Tuning the minimum direct gap of GaAs (zinc blende) by pressure

The task is to locate the pressure at which GaAs (zinc blende) reaches a minimum direct gap of 0.470 eV, with a tolerance of 0.020 eV. Calculations were done with PBE in VASP. Runs are available only at 0, 1, 2 and 3 GPa.

The first run, at 0 GPa, gives 0.150 eV. The first run used the setting at one end of the range, and its value came out too low. Only settings on one side remain, so 1 GPa is next. It gives 0.265 eV. The next setting comes from a straight line through the last two runs, which hits the target at roughly 2.8 GPa. Nearest available is 3 GPa, with 0.477 eV. This lies within tolerance of the target of 0.470 eV, and the search ends after three runs.